## Determination of the biaxial strain in the (010) plane that gave NbV (Cmmm) the wanted strain normal to the plane

The task was to find the biaxial strain in the (010) plane at which the strain normal to the plane of NbV (Cmmm) reached −1.1 %, within 0.3 %. This was determined with LAK calculations in VASP 6.6.1. Runs were possible only at -2.4, -1.2, +1.2 and +2.4 %.

Run one was done at −1.2 % and gave 1.0 %. Because a crystal that is stretched in a plane usually gets thinner across it, and because the value so far was too high, the search continued with +1.2 %. This run gave −1.2 %. This was within the tolerance, and the search ended after two runs. By interpolating between the runs, −1.1 % itself corresponded to roughly +1.09 %.